Adjusting the biaxial strain in its plane to obtain a chosen maximum zone-centre phonon frequency without LO shift for GaTe (single layer)

To find the biaxial strain in its plane at which GaTe (single layer) has a maximum zone-centre phonon frequency without LO shift of 288 cm⁻¹, within 1 cm⁻¹, a series of PBEsol calculations was run in ABINIT 10.8.3. Only the settings -2.4, -1.2, 0, +1.2 and +2.4 % were available for the runs.

The search begins at 0 %, with a result of 285 cm⁻¹. The value is below the target. Since one run alone does not indicate the direction, a second calculation follows at +2.4 %, yielding 279 cm⁻¹. A straight line through the last two runs reaches the target at about -1.2 %. The nearest available setting is -1.2 %, which gives 288 cm⁻¹. The value is close enough to the target, and the search ends after three runs.